### Determination of the biaxial strain in the (010) plane that gives W3MoSi7Ge (Amm2) a specified density

The search concerns W3MoSi7Ge (Amm2) and asks which biaxial strain in the (010) plane brings its density to 8.729 g/cm³, within 0.040 g/cm³. The answer is obtained from PBE calculations in VASP 6.6.1. Calculations are available only at -3, -1.5, 0, +1.5 and +3 %.

The first run, at 0 %, gives 9.142 g/cm³.

So far the result is too high. It is known that stretching a crystal usually lowers its density. The search therefore moves to +3 %, and the result there is 8.751 g/cm³.

The value is thus close enough to the target of 8.729 g/cm³, and the search concludes.